Target: a volume per atom of 15.685 Å³ for W (bcc), to within 0.020 Å³. Variable: pressure. Calculations: r2SCAN, VASP 6.6.1. Calculations are available only at 0, 3, 6 and 9 GPa.

The search begins at 0 GPa with a result of 15.963 Å³.
It is known that pressure lowers the volume per atom. As the value so far is too high, the search continued with 6 GPa. The result was 15.676 Å³.
This satisfies the tolerance for the target value 15.685 Å³, and the search ends after two runs.
Interpolation between the runs puts the exact value of 15.685 Å³ at about 5.81 GPa.